Matching a wanted density for Ti4Nb4C5 (Cm) by adjusting the biaxial strain in the (001) plane

Find the biaxial strain in the (001) plane for which the density of Ti4Nb4C5 (Cm) is 6.017 g/cm³, to within 0.010 g/cm³. The density comes from PBE calculations in CP2K. The available settings are 0, +1.2, +2.4 and +3.6 %. There are no runs at any other setting.

At 0 %, the result is 6.194 g/cm³.
Current value: too high. The physics says that stretching a crystal usually lowers its density, so the next setting is +1.2 %, and it yields 6.106 g/cm³.
On a straight line through the last two results, the target sits at about +2.4 %. At +2.4 %, the nearest setting, we get 6.016 g/cm³.
That is close enough to 6.017 g/cm³, within the tolerance, so the search ends after three runs.